I search 12 indium-doped crystals that contain nitrogen for a change in volume per atom of 1.1 % ± 0.1 %, calculating one candidate after another with PBEsol in VASP. I start from the distances to the site's neighbours of the candidates, which earlier calculations provide:

\begin{tabular}{lrrr}
\hline
candidate & crystal structure & defect & mean distance to neighbours (Å) \\
\hline
AlN & P6\_3/mmc & In-doped, cell of 32 atoms & 2.13 \\
GaAlN2 & Cm & In-doped, cell of 36 atoms & 2.11 \\
SiGe5N8 & I-4 & In-doped, cell of 28 atoms & 2.08 \\
ZnGeN2 & R3m & In-doped, cell of 28 atoms & 2.16 \\
Al3Ga5N8 & Cm & In-doped, cell of 32 atoms & 2.10 \\
Ti2AlN & P6\_3/mmc & In-doped, cell of 32 atoms & 2.92 \\
Si3Ge2SnN8 & C2 & In-doped, cell of 28 atoms & 2.08 \\
YSc5N6 & P2/m & In-doped, cell of 24 atoms & 2.31 \\
Si3N4 & P6\_3/m & In-doped, cell of 28 atoms & 2.02 \\
AlGa3PN3 & P3m1 & In-doped, cell of 32 atoms & 2.16 \\
MgGa2GeN4 & Pmm2 & In-doped, +2\% biaxial strain in the (001) plane, cell of 32 atoms & 2.12 \\
Ga2CdGeN4 & I-4 & In-doped, +1.5\% biaxial strain in the (001) plane, cell of 32 atoms & 2.16 \\
\hline
\end{tabular}

Within indium-doped crystals that contain nitrogen, earlier results link a larger distance to the site's neighbours to a smaller change in volume per atom in most cases. I let this steer the search.

My first run is for In-doped MgGa2GeN4. The change in volume per atom is 2.2 %. The result is above the target. Next is In-doped YSc5N6, whose distance to the site's neighbours is larger at 2.31 Å. It gives 1.1 %. This is the crystal I was looking for, so the search ends here.